Which of 8 crystals of space group Pm-3m that contain sulfur has a minimum direct gap of 1.7 eV, within 0.1 eV? To find out, we calculate the minimum direct gap for one candidate after another with PBEsol in VASP 6.6.1. We start from the volume per atom of each candidate, which earlier calculations provide, as shown in the following table.

| candidate | volume per atom (Å³) |
|---|---|
| Sr4Te3S | 34.0 |
| Sr4SeS3 | 27.5 |
| Ba3SnS4 | 30.4 |
| Li8S3O | 13.3 |
| Ba3GeS4 | 29.7 |
| Ba3PbS4 | 30.7 |
| Mg4Se3S | 19.5 |
| K3SF | 25.0 |

To pick candidates, we rely on what earlier results for crystals of space group Pm-3m that contain sulfur show: those with a larger volume per atom mostly have a smaller minimum direct gap.

For K3SF, the first candidate, the calculation yields 2.4 eV. Because the result is too high, we choose Ba3PbS4 next, whose volume per atom of 30.7 Å³ is larger. Its value is 1.7 eV. With this result the search is complete, as this crystal is the one we set out to find.